Aim: find the strain along [010] under uniaxial stress at which MgZnO2 (C2/m) has a minimum direct gap of 1.912 eV, within 0.008 eV. Calculations with PBEsol+D3(BJ) in VASP. Before these calculations, each structure was relaxed with r2SCAN. Only the following settings are open for runs: 0, +1, +2 and +3 %.

Run 1, at 0 %, gives 1.960 eV.
The starting setting was the end of the available range, and its value was too high. The search can move in one direction only. Next: +1 %, giving 1.906 eV.
That meets the target 1.912 eV within tolerance. Search stopped after two runs.
By interpolation between the runs, the exact value 1.912 eV corresponds to about +0.89 %.